# The biaxial strain in the (010) plane at which TiWSi2 (Pmn2_1) attains a prescribed density of states near the Fermi level

The question is at which biaxial strain in the (010) plane the density of states near the Fermi level of TiWSi2 (Pmn2_1) reaches 0.499 states/eV per atom, within 0.010 states/eV per atom. It is answered by calculations with LDA in GPAW 26.7.0. Before these calculations, the structures were relaxed with r2SCAN. At settings other than -3.6, -2.4, -1.2 and 0 %, no runs could be done.

Starting at -2.4 %, one obtains 0.601 states/eV per atom. This value is too high. Since a single run does not indicate in which direction to proceed, a second run is made at 0 %. It gives 0.479 states/eV per atom.

The target falls between the values obtained at -2.4 % and at 0 %. At -1.2 %, an intermediate setting, the result is 0.531 states/eV per atom. Of the two neighbouring settings -1.2 % and 0 %, whose results bracket the target of 0.499 states/eV per atom, neither lies within the tolerance. The best available value is 0.479 states/eV per atom, obtained at 0 %. A linear interpolation places the target at about -0.5 %.